**Crystals that contain molybdenum: screening by shear modulus**

Using PET-OMAD-S in UPET, candidates from 9 crystals that contain molybdenum are calculated one after the other until one has a shear modulus within 6.0 GPa of 107.8 GPa.

Previous calculations give these formation energies for the candidates.

| candidate | formation energy (eV/atom) |
|---|---|
| TiMoN2 (P-3m1) | -1.1646 |
| WMo (CsCl type) | -0.0052 |
| TiMoN2 (P4/mmm) | -1.1028 |
| ZrMo5N6 (C2/m) | -0.7633 |
| AgPtMo6 (Pm-3) | 0.1199 |
| WMoB4 (R-3m) | -0.4323 |
| Ta2Mo (Fmmm) | -0.0609 |
| ScNbVMo (Pm) | 0.1331 |
| NbW2Mo2Si10 (Fmmm) | -0.5302 |

Previous data on crystals that contain molybdenum link a higher formation energy to a lower shear modulus in most cases, and that steers which candidate comes next.

A first calculation on AgPtMo6 returns 90.6 GPa. Below target, so the next pick is WMo, whose formation energy, -0.0052 eV/atom, is lower. Result: 107.7 GPa. Close enough to 107.8 GPa. This crystal is the one, found after two runs.